Biaxial strain in the (100) plane as a control on the minimum direct gap of Si3Ge3N8 (Pm)

The aim here is to find the biaxial strain in the (100) plane at which Si3Ge3N8 (Pm) attains a minimum direct gap of 3.390 eV, to within 0.004 eV. The minimum direct gap is computed with PBEsol in VASP. Calculations are available only at the following settings: -1.5, -1, -0.5 and 0 %.

Starting at 0 %, the result is 3.328 eV. A value that is too low at the very end of the range leaves only one direction open. The search accordingly moves to -1 %, where the result is 3.391 eV. The value falls within the tolerance, and the search stops here, having used two runs.